Which of the crystals that contain oxygen meets a target band gap

To find a band gap of 0.90 eV, within 0.20 eV, among 13 crystals that contain oxygen, we evaluate the candidates one at a time with PBEsol+D3(BJ) in GPAW 26.7.0. The structures we use had previously been relaxed with a different method, PBEsol.

The following table gives the known mean atomic mass of all candidates.

| candidate | structure | mean atomic mass (u) |
|---|---|---|
| MgAl2Ga2CdO8 | Imm2 | 32.7 |
| GeSnO4 | Cmmm | 42.6 |
| LaLuAl2O6 | Imm2 | 46.4 |
| Cd2SiSnO6 | R3 | 46.8 |
| BaGeO3 | cubic perovskite | 51.6 |
| In2Ge2O7 | Fd-3m | 44.3 |
| SiO2 | fluorite | 20.0 |
| Al2O3 | R-3c | 20.4 |
| SiGeO4 | P2_12_12 | 27.5 |
| AlGa3O6 | R3 | 33.2 |
| ZnCd5O6 | P31m | 60.3 |
| GaInO3 | R32 | 46.5 |
| SnO2 | P4_2/mnm | 50.2 |

For crystals that contain oxygen, earlier results link a higher mean atomic mass to a smaller band gap in most cases, and the search relies on this link. First in line is SiGeO4, with a calculated band gap of 3.31 eV. Since the value is too high, the search moves to In2Ge2O7, whose mean atomic mass is higher at 44.3 u. Its result is 1.32 eV. A straight line through the last two results puts the target at a mean atomic mass of about 47.8 u. Of the candidates left, Cd2SiSnO6 comes nearest with 46.8 u, and it gives 1.60 eV. The result for Cd2SiSnO6 moves away from the target, against the rule of thumb, so the mean atomic mass is not all that matters. The search goes on. To bring the result down, the next candidate is BaGeO3, whose mean atomic mass of 51.6 u is higher. It gives 0.00 eV. The linear estimate from the two latest results points to a mean atomic mass near 48.9 u. The closest remaining candidate is SnO2, at 50.2 u, which yields 0.91 eV. The search therefore ends with this crystal, after five runs.